The thickness of a film with (110) faces required for a chosen surface energy in Co (fcc)

In this exercise, the thickness of a film with (110) faces is varied until the surface energy of Co (fcc) equals 2.987 J/m² within 0.050 J/m². The values are calculated with EAM using LAMMPS. Runs may be carried out at 3.7, 5, 6.2 and 7.5 Å, and at no other settings.

The calculation at 3.7 Å, our starting point, gives 3.503 J/m². The first run was made at the extreme setting, and the value obtained is too high. Only settings on one side remain, so 5 Å is taken next. It gives 2.985 J/m². The result is within the tolerance, so the target of 2.987 J/m² is met and no further runs are needed.